The question was which of 9 crystals of space group C222 has a Young's modulus of 280.57 GPa, within 10.00 GPa. We calculated the Young's modulus for one candidate at a time with PET-OMat-S in UPET 0.3.1.

The formation energy of each candidate was already known from earlier calculations and is listed below.

| candidate | formation energy (eV/atom) |
|---|---|
| Zr2CrSi6 | −0.3729 |
| NiAuSn8 | −0.1039 |
| Co2NiCu2Ru3 | 0.2161 |
| TiNb2Si6 | −0.5386 |
| NiAgSn8 | −0.0460 |
| Ta3Si4As2 | −0.3099 |
| NiCu2Ru3Mo2 | 0.1489 |
| NiCuSn8 | −0.0525 |
| WMo2Si6 | −0.3891 |

For crystals of space group C222, earlier results indicated that the Young's modulus is mostly lower where the formation energy is higher. The choice was guided by this.

First calculated was Zr2CrSi6, with a Young's modulus of 209.45 GPa. Too low. The next candidate, TiNb2Si6, had a lower formation energy of −0.5386 eV/atom and came out at 283.95 GPa. This was the crystal we were looking for, so the search ended after two runs.